In this example we search 14 crystals of three elements for a minimum direct gap of 3.3 eV, allowing 0.1 eV, and we calculate the minimum direct gap of one candidate at a time with PBE+D3(BJ) in Quantum ESPRESSO 7.5. The crystal structures used here had been relaxed beforehand with LDA.

As a guide, the following table gives the known mean atomic mass of each candidate.

| candidate | mean atomic mass (u) |
|---|---|
| Mg2ZnO3 (P-3m1) | 27.0 |
| NaBiS2 (I4_1/amd) | 74.0 |
| GaInSe3 (Cm) | 84.3 |
| Si3SnO8 (Cmmm) | 27.6 |
| Si4SnC5 (R3m) | 29.1 |
| CsBiF6 (R-3) | 57.0 |
| Ga4InAs5 (R3m) | 76.8 |
| NaMgP (P6_3mc) | 26.1 |
| GaInS3 (Cm) | 56.1 |
| In2HgTe4 (I-4) | 134.4 |
| Ga4InN5 (R3m) | 46.4 |
| Si3Ge3N8 (C2) | 29.6 |
| CsSbF6 (R-3) | 46.1 |
| CsPbBr3 (Pnma) | 116.0 |

Our choice is guided by earlier results for crystals of three elements, in which a higher mean atomic mass mostly went along with a smaller minimum direct gap.

The search opens with Mg2ZnO3, whose calculated minimum direct gap is 3.5 eV. Since the result is too high, Si3Ge3N8 comes next. Its mean atomic mass of 29.6 u is higher. The calculation gives 3.3 eV. Since this is within the tolerance of the target, this crystal is the one we were looking for.